## Control of the strain normal to the plane of ZrGeO4 (I4_1/a) through the biaxial strain in the (001) plane

Using HSE06 in the unnamed plane-wave code, we searched for the biaxial strain in the (001) plane at which ZrGeO4 (I4_1/a) has a strain normal to the plane of 0.61 %, within 0.10 %. Only -1.5, -0.75, +0.75 and +1.5 % are available as settings for the runs.

The first run, at +0.75 %, gives -0.64 %.

The current result is too low. Because a crystal that is stretched in a plane usually gets thinner across it, the search moved to -1.5 %, which gave 1.36 %.

The linear estimate is -0.66 %. The nearest setting we can use is -0.75 %. It gives 0.67 %.

The result is close enough to 0.61 %, so no further runs were needed.

The table summarizes the runs described above in chronological order.

```
strain (%)  normal strain (%)
0.75                    -0.64
-1.5                     1.36
-0.75                    0.67
```